The question is which of 9 crystals of three elements has a mean nearest-neighbour distance of 1.834 Å, to within 0.030 Å. The mean nearest-neighbour distance is calculated for one candidate at a time with SevenNet 0.13.0 at the SevenNet-0 level.

The following table lists the known mean atomic mass of all candidates.

| candidate | structure | mean atomic mass (u) |
|---|---|---|
| LaBC | I4mm | 53.91 |
| Ga4As3P | Amm2 | 66.83 |
| TaMnFe4 | P6_3mc | 76.54 |
| TiCrN2 | P4/mmm | 31.97 |
| Mg4OF6 | P4_2/nmc | 20.66 |
| Al4Sb3As | P-43m | 68.52 |
| Co2CuO4 | spinel | 35.06 |
| Zr2AlC | P6_3/mmc | 55.36 |
| HfSiO4 | F-43m | 45.10 |

Earlier results for crystals of three elements show that those with a higher mean atomic mass mostly have a larger mean nearest-neighbour distance, and this guides the choice of candidate.

The first candidate is TaMnFe4, whose mean nearest-neighbour distance comes out at 2.450 Å. The next candidate, HfSiO4, has a lower mean atomic mass, namely 45.10 u, since the last result was too high. Its value is 1.684 Å. A straight line through the last two results puts the target at a mean atomic mass of about 51.26 u. Of the remaining candidates, LaBC comes nearest (53.91 u), and it gives 1.829 Å. The result agrees with the target of 1.834 Å to within the tolerance, so this crystal is the one required.